The task here is to find the thickness of a film with (11-20) faces at which MgZnO2 (R3m) has an electron affinity of 3.57 eV, allowing 0.01 eV either way. The calculations use PBE in VASP 6.6.1. I can only run the calculation at the following settings: 4.9, 6.5, 8.2 and 9.8 Å.

I begin at 4.9 Å, which gives 3.45 eV. Since I began at an extreme setting and the value was too low, every remaining candidate lies on one side of it. I therefore move to 6.5 Å and obtain 3.57 eV. That is close enough to the target of 3.57 eV, and I stop after two runs.